**The Debye temperature of crystals that contain calcium: a targeted search**

Calculations with PET-OMat-S in UPET are used to identify which of 11 crystals that contain calcium has a Debye temperature of 618.67 K, within 20.00 K. The candidates are treated one at a time. The volume per atom of each candidate is known from earlier calculations and is listed below.

```
candidate,structure,volume per atom (Å³)
CaClF,P4/nmm,17.67
CaTiO3,cubic perovskite,11.76
CaCr4CoO8,F-43m,11.61
Ca2CoWO6,Fm-3m,12.37
CaSi6,Cmcm,18.69
Ca3Ag3AsP2,P-6,20.75
Ca2SnPI3,P4/mmm,34.54
Ca3GeP,Pm-3m,31.35
Ca2TiCrO6,P4/mmm,11.42
CaY2Te3Se,Pm,33.07
CaMnCoP2,I-4m2,14.77
```

For crystals that contain calcium, earlier results indicate that the Debye temperature is mostly lower where the volume per atom is larger. The choice of the next candidate follows this.

The first candidate is Ca2CoWO6, whose Debye temperature comes out as 487.50 K.

This is too low, so a crystal with a smaller volume per atom is taken next: CaCr4CoO8, whose volume per atom is 11.61 Å³. It gives 519.20 K.

As the value falls short of the target, the next candidate is chosen with a smaller volume per atom. This is Ca2TiCrO6 (11.42 Å³), which yields 615.42 K.

The search is complete, since this crystal meets the target, 618.67 K.